## Choosing the share of Hf replaced by Zr for a target lattice parameter c in Hf2VRe3 (P6_3/mmc)

For Hf2VRe3 (P6_3/mmc), we search for the share of Hf replaced by Zr that gives a lattice parameter c of 8.271 Å, with a tolerance of 0.006 Å. The calculations use SevenNet-l3i5 in SevenNet 0.13.0. Calculations are limited to this set: 0, 25, 50, 75 and 100 %.

The first run, at 100 %, gives 8.303 Å.

The first run, at the outermost setting, gave a value that is too high. With that, the search can only move in one direction. Next comes 75 %, with a result of 8.274 Å.

At 75 % the value is 8.274 Å, which is close enough to 8.271 Å. This took two runs.